### Reaching a target ionisation energy in PbO (P4/nmm) by varying the number of layers

Goal: an ionisation energy of 4.041 eV for PbO (P4/nmm), within 0.020 eV, by choosing the number of layers. Method: PBEsol, run in GPAW 26.7.0. The geometries come from an earlier relaxation with rev-vdW-DF2. Only the settings 1, 2, 3 and 5 layers are open to us.

The search starts at 3 layers, which gives 4.093 eV.

We are above the target. To learn the direction, a second run is needed. At 1 layer it gives 4.470 eV.

Wrong direction. The run at 5 layers, on the opposite side, yields 4.039 eV.

The target was 4.041 eV. This result lies within the tolerance, so we stop after three runs.